Task: find the biaxial strain in the (100) plane at which the minimum direct gap of SiGe (Imm2) reaches 1.123 eV, within 0.020 eV. We answer this with GLLB-SC calculations in GPAW. Structure relaxation was a separate step. It used another method, PBEsol. Pick the setting from this list: -2.25, -1.5, -0.75 and 0 %. Other values cannot be run.

At 0 %, the first run gives 1.485 eV. Our first run took an end setting. The value came out too high. So we can only move in one direction. We try −1.5 % and get 1.264 eV. A linear estimate from the last two runs gives about −2.46 %. The nearest setting available is −2.25 %. There we get 1.131 eV. That meets the target of 1.123 eV. No more runs are needed.

All runs are collected in the following table, in the order in which they were made.

| strain (%) | minimum direct gap (eV) |
|---|---|
| 0 | 1.485 |
| −1.5 | 1.264 |
| −2.25 | 1.131 |